This entry searches for the strain along a shortest lattice vector under uniaxial stress at which the band gap of MoSeS (single layer) is 1.27 eV, allowing 0.01 eV. PBE calculations in GPAW 26.7.0 supply the values. For reference, the settings that can be run are 0, +1.2, +2.4 and +3.6 %. Values in between cannot be computed directly.

I start at 0 %, which gives 1.55 eV. The value from the first run, taken at an end of the range, was too high. The settings left to try all lie on the same side of it. Of these, +2.4 % is next, with a result of 1.36 eV. From the last two runs, a linear estimate gives +3.5 %. The closest setting available is +3.6 %, and it gives 1.26 eV. That is close enough to the target of 1.27 eV, and the search stops after three runs.